**Finding a crystal with a given formation energy among crystals of space group Immm**

The question is this. Which of 10 crystals of space group Immm has a formation energy of −1.48 eV/atom, within 0.07 eV/atom? The formation energy is calculated for one candidate at a time, with PBE+U in VASP 6.6.1. The mean atomic mass requires no new calculation. The table shows it for every candidate.

```
candidate    mean atomic mass (u)
PrGdAl4Ir2                  98.82
Zn2Ni11O13                  37.86
Gd2Ho4AlNi2                124.29
SrMn3Fe4O12                 33.39
GdV2Fe10                    62.89
GdY2Zn4Sn4                  97.40
MgCo2O3                     31.69
EuPdGe2                    100.91
CaMn3Pt4O12                 58.86
Sr3Co2O5                    46.07
```

Earlier results suggest a rule that holds for crystals of space group Immm. Where the mean atomic mass is higher, the formation energy is mostly higher as well. We follow this rule in choosing candidates.

The starting candidate is GdY2Zn4Sn4. The value obtained is −0.40 eV/atom. The result lies above the target. We therefore turn to a crystal with a lower mean atomic mass: Sr3Co2O5, at 46.07 u. Its value is −2.33 eV/atom. A straight line through the two latest results suggests a mean atomic mass of about 68.68 u. Since GdV2Fe10 lies nearest, at 62.89 u, it is calculated next. The value is −0.06 eV/atom. Drawing a straight line through the last two points, we expect the target at a mean atomic mass of roughly 52.37 u. We take CaMn3Pt4O12 (58.86 u), the nearest remaining. The result is −1.47 eV/atom. The search is complete after four runs. This is the crystal sought.